Question: which of 10 crystals that contain titanium reaches a mean nearest-neighbour distance of 2.5708 Å, to within 0.0300 Å? Candidates are run one after another with LDA in SIESTA.

We already have the mean atomic mass for all candidates, as shown here:

| candidate | mean atomic mass (u) |
|---|---|
| ZrTi2VSi8 (Pmm2) | 39 |
| TiSnSe4 (P2/m) | 80 |
| Ti3Au (Pm-3n) | 85 |
| Ti2W2CN (I-4m2) | 82 |
| Ti3TaTe8 (P-3m1) | 112 |
| TiVSi4 (Amm2) | 35 |
| TiC (P6_3/mmc) | 30 |
| TiSnSe3S (Cm) | 73 |
| TiH2 (fluorite) | 17 |
| ZrTiO4 (P2_1/c) | 34 |

Earlier results for crystals that contain titanium show that those with a higher mean atomic mass mostly have a larger mean nearest-neighbour distance. This helps decide which candidate to try next.

1. We start with TiSnSe3S, which gives 2.5336 Å.
2. Too low. We move to a higher mean atomic mass and try TiSnSe4 (80 u), which gives 2.5852 Å.

That matches the target of 2.5708 Å, so the search ends here.